# Adjustment of pressure to meet a band gap specification for CF4 (C2/c)

To find the pressure that brings the band gap of CF4 (C2/c) to 12.37 eV (within 0.03 eV), a series of HSE06+D3 calculations was run in VASP. Only the following settings can be checked: 0, 1, 2 and 3 GPa.

At 1 GPa, the starting point, the result is 12.08 eV.

That is too low, and one run does not show which way to go. A second run at 0 GPa gives 11.81 eV.

Drawing a straight line through the last two results puts the target near 2.1 GPa. At 2 GPa, the nearest setting available, the result is 12.30 eV.

Continuing in the same direction to 3 GPa yields 12.45 eV.

Result of the search: no setting found. The target, 12.37 eV, falls between the values for the neighbouring settings 2 GPa and 3 GPa, and neither is close enough. 2 GPa is nearer, at 12.30 eV. Interpolating linearly, the target would be reached at about 2.5 GPa.